Wanted is the biaxial strain in the (110) plane at which the Poisson's ratio of TiSiC2 (P-4m2) comes to 0.3672, give or take 0.0004. The answer comes from calculations with PBEsol in Quantum ESPRESSO 7.5. Results can be obtained at -2.4, -1.6, -0.8 and 0 % only.

A first calculation at 0 % yields 0.3635. The first run used an end setting. Its result is too low. So the remaining candidates all lie on one side. The run at -1.6 % comes next. It yields 0.3672. This matches the target of 0.3672 within the tolerance. The search stops here.